At what share of Lu replaced by Sc does the mean nearest-neighbour distance of LuMg (CsCl type) reach 3.1001 Å, to within 0.0050 Å? Calculations with PBEsol in VASP 6.6.1 answer the question. Only certain settings are open to the calculations here, namely 0, 33.3, 66.7 and 100 %.

The first run, at 0 %, gives 3.1830 Å.
The search began at an extreme setting, and the result came out too high. That leaves settings on one side only. Trying 66.7 % next gives 3.0989 Å.
That lies within the tolerance, and no further runs are needed.
An interpolation between the runs places the exact value of 3.1001 Å at about 65.7 %.